For GaInSbN (R3m), the question is which thickness of a film with (11-20) faces brings the mean nearest-neighbour distance to 2.1341 Å, within 0.0020 Å. Runs with PBEsol in VASP settle it. Only a discrete set of settings can be examined here, namely 3.9, 5.8, 7.8 and 9.7 Å.

At 3.9 Å, the starting point, the result is 2.0936 Å. A value that is too low at the very edge of the range leaves only one side to search. Of the settings on that side, 5.8 Å comes next. It gives 2.1341 Å. The result meets the target of 2.1341 Å within the tolerance, which ends the search after two runs.